Here's a search through 15 crystals of two elements for a density of states at the Fermi level of 1.070 states/eV per atom (tolerance 0.030 states/eV per atom). Each density of states at the Fermi level is a revPBE calculation in SIESTA 5.4.2, done one candidate at a time. Here is the mean nearest-neighbour distance for each candidate, taken from earlier calculations:

\begin{tabular}{lr}
\hline
candidate & mean nearest-neighbour distance (Å) \\
\hline
TaC (rock salt) & 2.245 \\
CoSi2 (fluorite) & 2.334 \\
RuSi2 (fluorite) & 2.480 \\
SiGe (rock salt) & 2.652 \\
NiS (rock salt) & 2.376 \\
SiSn (NiAs type) & 2.878 \\
FeMo (CsCl type) & 2.628 \\
MoN (P6\_3/mmc) & 2.173 \\
NbC (rock salt) & 2.250 \\
HfCr2 (cubic Laves) & 2.667 \\
InMo (CsCl type) & 2.902 \\
MoSi2 (fluorite) & 2.548 \\
MoSi2 (I4/mmm) & 2.616 \\
HfV2 (cubic Laves) & 2.761 \\
NiSi2 (fluorite) & 2.371 \\
\hline
\end{tabular}

The earlier results for crystals of two elements point to a trend: a larger mean nearest-neighbour distance mostly goes along with a higher density of states at the Fermi level. That's what guides the choice here.

The first candidate is NbC, and its density of states at the Fermi level comes out at 0.382 states/eV per atom.

The value falls short, so the search moves to a larger mean nearest-neighbour distance. RuSi2, with 2.480 Å, comes out at 0.935 states/eV per atom.

A straight-line fit to the last two points suggests a mean nearest-neighbour distance of about 2.536 Å. That makes MoSi2 (fluorite) (2.548 Å) the best remaining pick, and it comes out at 0.797 states/eV per atom.

MoSi2 (fluorite) went in the opposite direction to what the mean nearest-neighbour distance suggested, so the mean nearest-neighbour distance is only a rough guide. Since the result is below the target, I picked a crystal with a larger mean nearest-neighbour distance, SiGe with 2.652 Å, and got 0.475 states/eV per atom.

SiGe went in the opposite direction to what the mean nearest-neighbour distance suggested, so the mean nearest-neighbour distance is only a rough guide. Since the result is below the target, I picked a crystal with a larger mean nearest-neighbour distance, SiSn with 2.878 Å, and got 0.543 states/eV per atom.

Since the result is below the target, I picked a crystal with a larger mean nearest-neighbour distance, InMo with 2.902 Å, and got 1.055 states/eV per atom.

It's within the tolerance, so this is the one. Total: six runs.